We searched for the biaxial strain in the (001) plane that brought the minimum direct gap of LaYSc2O6 (Cm) to 3.338 eV, within 0.010 eV, using vdW-DF-cx calculations performed with SIESTA. The geometries used here were taken from earlier relaxations with LDA. The grid of settings comprised -1, 0, +1 and +2 % only.

The first run, at +2 %, gave 3.601 eV.

The starting run was made at the end of the available range, and its value was too high. Only settings on one side were left, and +1 % was tried next. It gave 3.510 eV.

A straight line through the last two runs reached the target at about -0.9 %. The nearest available setting was -1 %, which gave 3.342 eV.

With this result inside the tolerance, the search ended.